Search for the strain along [001] under uniaxial stress that sets the mean nearest-neighbour distance of Ga5InAs3P3 (Pm)

This section searches for the strain along [001] under uniaxial stress that gives Ga5InAs3P3 (Pm) a mean nearest-neighbour distance of 2.4627 Å, with a tolerance of 0.0007 Å. All runs use GFN1-xTB, as implemented in tblite 0.8.0. Calculations are available only at 0, +1, +2 and +3 %.

The first run, at +1 %, gives 2.4533 Å. Given that stretching a crystal usually moves its atoms apart and that the present value is too low, the next run uses +2 %. Its result is 2.4581 Å. The last two runs, joined by a straight line, point to about +3.0 %. At +3 %, the nearest available setting, the result is 2.4623 Å. The target value 2.4627 Å is reached within the tolerance, which ends the search.

All runs from this section are summarized below in chronological order.

| strain (%) | mean nearest-neighbour distance (Å) |
|---|---|
| 1 | 2.4533 |
| 2 | 2.4581 |
| 3 | 2.4623 |